At which thickness of a film with (010) faces does WMoSi4 (Pmmn) have a mean nearest-neighbour distance of 2.564 Å, within 0.003 Å? To be answered by PBE calculations in Quantum ESPRESSO. Runs are available only at 3.9, 7.9, 11.8 and 15.7 Å.

Start at 3.9 Å. Result: 2.511 Å.

Result of the first run is below the target. That run already sat at the limit of the range, so the search can only move one way. 7.9 Å gives 2.546 Å.

Still short of the target. Further on at 11.8 Å gives 2.564 Å.

That meets the tolerance. No further runs needed.

Run list, in order of execution:

```
thickness (Å)  mean nearest-neighbour distance (Å)
3.9                                          2.511
7.9                                          2.546
11.8                                         2.564
```